Question: which of 14 crystals of space group P3m1 has a Young's modulus of 192 GPa, within 7 GPa? The Young's modulus is calculated for one candidate at a time with SevenNet-0 in SevenNet 0.13.0. Below are the candidates with their volume per atom, obtained in earlier calculations.

| candidate | volume per atom (Å³) |
|---|---|
| MgNiCu | 13.707 |
| WSiC2 | 11.537 |
| MnFeCo4Ni2 | 10.690 |
| AuSbTe2 | 36.510 |
| ZnCo3Si5 | 13.111 |
| NiCuRh | 12.637 |
| NiCu3PtIr | 13.190 |
| TaFe8W3 | 12.355 |
| In2CO | 16.932 |
| AlGaBAs3 | 19.995 |
| AlIn2SbAs2 | 29.609 |
| Rb2Al2BiSbO7 | 19.252 |
| Hg6TeSe5 | 31.865 |
| In2NiAuPd2 | 16.752 |

Earlier results for crystals of space group P3m1 show that those with a larger volume per atom mostly have a lower Young's modulus. This guides the choice of candidates.

A first calculation for NiCuRh returns 172 GPa. That is too low, so a crystal with a smaller volume per atom is next: MnFeCo4Ni2, with a volume per atom of 10.690 Å³. It gives 195 GPa. This is the crystal the search was looking for, so it ends here.